Of 14 films with (100) faces, one is sought whose electron affinity is 1.95 eV, within 0.10 eV. Runs use r2SCAN in VASP 6.6.1, one candidate after another.

Values of band gap for the candidates come from earlier calculations and are given below.

| candidate | crystal structure | film | band gap (eV) |
|---|---|---|---|
| SiGe(100) | Ama2 | 3.9 Å, H-capped | 2.4 |
| HfO2(100) | P4_2/nmc | 3.5 Å | 4.5 |
| SnPb2Te2Se(100) | Imm2 | 4.4 Å | 1.1 |
| Al3Ga2Sb5(100) | Imm2 | 4.4 Å | 1.5 |
| SiO2(100) | rutile | 6.3 Å | 5.5 |
| Hf2N2O(100) | C2/m | 11.1 Å | 2.2 |
| SnPbTeS(100) | Pmmn | 8.7 Å | 0.7 |
| B2Te5(100) | I4/m | 11.5 Å | 0.8 |
| In3As2P(100) | Imm2 | 6.4 Å | 0.8 |
| RbAuI3(100) | C2/m | 17.6 Å | 0.8 |
| Al2Ga3Sb4As(100) | Imm2 | 6.4 Å | 0.2 |
| SnO2(100) | rutile | 9.7 Å | 2.2 |
| SrHfO3(100) | Pnma | 5.8 Å | 3.7 |
| In2O3(100) | C2/m | 11.6 Å | 1.2 |

In earlier results for films with (100) faces, the electron affinity was mostly smaller where the band gap was larger. This rule, limited to films with (100) faces, informs the selection. B2Te5(100) is calculated first and gives 4.49 eV. Above the target, so the search moves to a larger band gap. HfO2(100), with 4.5 eV, gives 1.96 eV. HfO2(100) gives 1.96 eV, close enough to 1.95 eV, after two runs in all.